Screening point defects in crystals that contain arsenic by defect formation energy

Calculations with PBEsol in GPAW search 14 point defects in crystals that contain arsenic for a defect formation energy of 0.81 eV, within 0.10 eV, one candidate at a time. The table below collects the outward shift of the neighbours of every candidate, taken from earlier calculations.

```
candidate    crystal structure                                                                  defect  mean outward shift of neighbours (Å)
AlGa4As5                   I-4                             As vacancy (next to 4 Ga), cell of 29 atoms                                 -0.33
Al2In2SbAs3                R3m                                     Al-on-Sb antisite, cell of 32 atoms                                 -0.11
AlGa2InAs4                P3m1                    As vacancy (next to 3 Ga and 1 In), cell of 31 atoms                                 -0.27
Ta2Nb4AsP5                  Cm                        As-on-P antisite (site 2 of 5), cell of 36 atoms                                  0.04
GaAlAs2                   P3m1  Al vacancy, −0.8% biaxial strain in the (0001) plane, cell of 35 atoms                                 -0.28
Ca3Ag3AsP2                 P-6                     P vacancy (next to 6 Ag and 3 Ca), cell of 26 atoms                                 -0.06
Ga3In4As7                   C2             Ga-on-As antisite (next to 1 Ga and 3 In), cell of 28 atoms                                 -0.03
B12AsP                     R3m                                      As-on-P antisite, cell of 56 atoms                                  0.05
Ge3As4                    P31c                       As-on-Ge antisite (site 2 of 2), cell of 28 atoms                                  0.07
Nb2AsC                P6_3/mmc                                            Nb vacancy, cell of 31 atoms                                 -0.02
TaNbAsP                     Cm                               P vacancy (site 1 of 2), cell of 23 atoms                                  0.01
Ga3Bi2As                  Imm2             Bi-on-Ga antisite (next to 2 As and 2 Bi), cell of 30 atoms                                  0.29
InAs               zinc blende                                     As-on-In antisite, cell of 32 atoms                                 -0.02
Al2In4SbAs5                 Cm                       Sb-on-As antisite (site 4 of 5), cell of 36 atoms                                  0.13
```

The choice follows a trend from earlier results for point defects in crystals that contain arsenic: those with a larger outward shift of the neighbours mostly have a lower defect formation energy.

The search starts with the Al vacancy in GaAlAs2, whose defect formation energy comes out at 3.56 eV. That is too high, so the next candidate has a larger outward shift of the neighbours: the As-on-P antisite in B12AsP, at 0.05 Å. It gives 0.86 eV. The search therefore ends with this crystal, after two runs.